Which of 8 crystals with the Heusler structure has an elastic constant C44 of 43.44 GPa, to within 3.00 GPa, is determined by calculating one candidate after another with PBEsol in the unnamed code.

Earlier calculations provide the volume per atom of every candidate, as summarised in the table below.

| candidate | volume per atom (Å³) |
|---|---|
| Ti2TaW | 16.126 |
| Al2CoCu | 12.026 |
| Al2FeRh | 12.325 |
| In2CoCu | 15.323 |
| ErYCu2 | 19.858 |
| Ga2CoCu | 12.187 |
| FeCo2Ge | 11.271 |
| InFeCo2 | 12.732 |

Among crystals with the Heusler structure, earlier results indicate that the elastic constant C44 is mostly lower where the volume per atom is larger. This trend was used in selecting candidates.

For Al2CoCu, the first candidate, the elastic constant C44 is calculated to be 120.67 GPa. With the result above the target, ErYCu2 is selected next for its larger volume per atom of 19.858 Å³. This yields 41.08 GPa. This crystal is thus the one sought, and no further candidates were calculated. In total, two runs were made.